### AlRh (CsCl type): the pressure that gives a chosen density

Calculations with rev-vdW-DF2 in CP2K are used to find the pressure that brings the density of AlRh (CsCl type) to 8.081 g/cm³, within 0.010 g/cm³. Calculations can be done at 0, 1.5, 3, 4.5 and 6 GPa and at no other setting.

The first value, obtained at 0 GPa, is 8.017 g/cm³. It is known that pressure raises the density. With the current value too low, the search continues at 3 GPa, which yields 8.135 g/cm³.

A straight line through the last two runs reaches the target at about 1.6 GPa. The nearest setting available is 1.5 GPa, which gives 8.076 g/cm³. The search ends here, after three runs: 1.5 GPa gives 8.076 g/cm³, close enough to 8.081 g/cm³.